# Search for the biaxial strain in the (0001) plane at which CdPbSeS (R3m) reaches a target volume per atom

This section describes a search for the biaxial strain in the (0001) plane that brings the volume per atom of CdPbSeS (R3m) to 23.57 Å³, with a tolerance of 0.02 Å³. All runs use PBEsol in GPAW. The available settings are limited to -0.8, 0, +0.8 and +1.6 %, and no runs are possible at other values.

At 0 %, a value of 23.75 Å³ is obtained in the first run.

The next setting is -0.8 %, since the value so far is too high and stretching a crystal usually gives it more volume. The run with -0.8 % returns 23.58 Å³. The target is thereby met within the tolerance, so no further runs are made.